This brief looks among 10 crystals of the Cu3Au type for one with a Fermi velocity of 4.008 ×10⁵ m/s, with a tolerance of 0.400 ×10⁵ m/s. Runs use rev-vdW-DF2 in VASP 6.6.1, one candidate at a time. Earlier calculations supply the following mean nearest-neighbour distances for the candidates.

| candidate | mean nearest-neighbour distance (Å) |
|---|---|
| NiPt3 | 2.73 |
| LuGa3 | 2.96 |
| LiAl3 | 2.84 |
| MgGa3 | 2.96 |
| PtRu3 | 2.70 |
| MnPt3 | 2.76 |
| FePt3 | 2.75 |
| NiPd3 | 2.70 |
| MnCo3 | 2.44 |
| TiZn3 | 2.75 |

Guide for the choice: in earlier results for crystals of the Cu3Au type, crystals with a larger mean nearest-neighbour distance have mostly had a higher Fermi velocity.

I start with NiPd3, which gives 2.565 ×10⁵ m/s. Below the target, so the next candidate should have a larger mean nearest-neighbour distance. MnPt3, at 2.76 Å, gives 3.925 ×10⁵ m/s. It matches the target of 4.008 ×10⁵ m/s, and I stop after two runs.